## Locating the biaxial strain in the (001) plane at which BN (zinc blende) attains a target maximum zone-centre phonon frequency without LO shift

Calculations with PBE+D4 (VASP) are used to find the biaxial strain in the (001) plane that brings the maximum zone-centre phonon frequency without LO shift of BN (zinc blende) to 1088.4 cm⁻¹, within 4.0 cm⁻¹. Calculations are available only at the following settings: -2, -1, 0, +1 and +2 %.

The first setting, 0 %, yields 1046.4 cm⁻¹.

This is below the target. A second run at +2 % establishes the direction and gives 1019.4 cm⁻¹.

A straight line through the last two runs reaches the target at about -3.1 %. The nearest available setting, -2 %, gives 1090.4 cm⁻¹.

The target of 1088.4 cm⁻¹ is thus reached within tolerance after three runs.